Finding the biaxial strain in the (001) plane at which K3Sb (Fm-3m) reaches a target minimum direct gap

Goal: find the biaxial strain in the (001) plane that gives K3Sb (Fm-3m) a minimum direct gap of 2.671 eV, to within 0.010 eV. Method: GLLB-SC in GPAW 26.7.0. The structures used here come from an earlier relaxation with r2SCAN. Runs are possible only at 0, +1.2, +2.4 and +3.6 %.

Starting at 0 % gives 2.843 eV. The first run used the setting at one end of the range, and its value came out too high. Only settings on one side remain, so +2.4 % is next. It gives 2.705 eV. The last step went the right way, but not far enough. So we go further, to +3.6 %. This gives 2.633 eV. We stop here with no setting found. The results for +2.4 % and +3.6 % lie on either side of 2.671 eV, and no setting lies between them. Both miss the tolerance. The closest result is 2.705 eV, from +2.4 %. The target would be reached at about +3.0 % on a straight line.

The table lists all runs described above, in the order they were made.

| strain (%) | minimum direct gap (eV) |
|---|---|
| 0 | 2.843 |
| 2.4 | 2.705 |
| 3.6 | 2.633 |